Suppose we need the band gap of Al2GaInS6 (R3) to be 1.50 eV, within 0.02 eV. Calculations with revPBE in SIESTA 5.4.2 tell us which biaxial strain in the (11-20) plane achieves this. The geometries used here come from an earlier relaxation with LDA. Calculations are available only at the following settings: 0, +1.2, +2.4 and +3.6 %.

The first run, at +1.2 %, gives 1.83 eV. The value is above the target, but a single run does not show the direction, so we try +2.4 % next and obtain 1.66 eV. Following a straight line through the previous two results leads to about +3.5 %, so the next run is at +3.6 %. It gives 1.50 eV. That is close enough to the target of 1.50 eV, and the search stops.